## Tuning the volume per atom of HgTe (zinc blende) through the share of Hg replaced by Mg

To find the share of Hg replaced by Mg at which HgTe (zinc blende) attains a volume per atom of 34.0 Å³, within 0.1 Å³, we performed a series of PBEsol calculations with VASP 6.6.1. Since runs are possible only at 0, 25, 50, 75 and 100 %, the answer is restricted to these values.

The search started from 100 %, which gives a value of 33.4 Å³. The opening run used an extreme setting and fell short of the target. This left settings on only one side to test, so 50 % was tried next and yielded 34.0 Å³. The result is thus within the tolerance, and the search concluded after two runs in total.